**Crystals of two elements selected by net spin moment per atom**

This section identifies which of 10 crystals of two elements has a net spin moment per atom of 0.938 μB, within 0.050 μB. The net spin moment per atom is calculated for one candidate at a time with mBEEF in VASP. A relaxation with PBEsol preceded these calculations and supplied the crystal structures.

The table below lists the density of states near the Fermi level of each candidate, taken from earlier calculations.

```
candidate           DOS within 0.2 eV of the Fermi level (states/eV per atom)
MnPt7 (Cmmm)                                                            1.034
MnPd5 (Cmmm)                                                            0.676
Co3Mo (P6_3/mmc)                                                        0.677
Al2Ru5 (R-3m)                                                           0.675
YCo2 (cubic Laves)                                                      0.740
Al2Fe5 (R-3m)                                                           0.657
MnPt5 (Cmmm)                                                            0.830
FeNi (P4/mmm)                                                           0.590
Nb2Co7 (C2/m)                                                           0.991
MnAl (P4/mmm)                                                           0.488
```

The choice of candidates rests on a trend seen in earlier results for crystals of two elements, where a higher density of states near the Fermi level mostly comes with a smaller net spin moment per atom.

For the first candidate, MnPt7, the calculation gives 0.590 μB.

The value lies below the target. The search therefore moves to Nb2Co7, with a lower density of states near the Fermi level of 0.991 states/eV per atom, and obtains 0.944 μB.

With its result inside the tolerance, this crystal is the one sought, and no further candidates are examined.